Here we look for a crystal among 12 crystals of space group Pa-3 with a Debye temperature of 617 K, within 10 K, calculating the Debye temperature with PET-OMAD-S in UPET candidate by candidate. The mean atomic mass of each candidate is already known and listed below.

| candidate | mean atomic mass (u) |
|---|---|
| FeS2 | 40 |
| PdAs2 | 85 |
| RuTe2 | 119 |
| SiP2 | 30 |
| RuSe2 | 86 |
| NiAs2 | 70 |
| OsSe2 | 116 |
| OsTe2 | 148 |
| PtBi2 | 204 |
| PtAs2 | 115 |
| SnO2 | 50 |
| NiSe2 | 72 |

In earlier results for crystals of space group Pa-3, the ones with a higher mean atomic mass mostly had a lower Debye temperature. This serves as a guide for the search.

Starting with SnO2, the calculation gives 546 K.

The value falls short, so the search turns to SiP2, whose mean atomic mass is lower at 30 u. Its result is 621 K.

This crystal is within the tolerance, and the search is complete.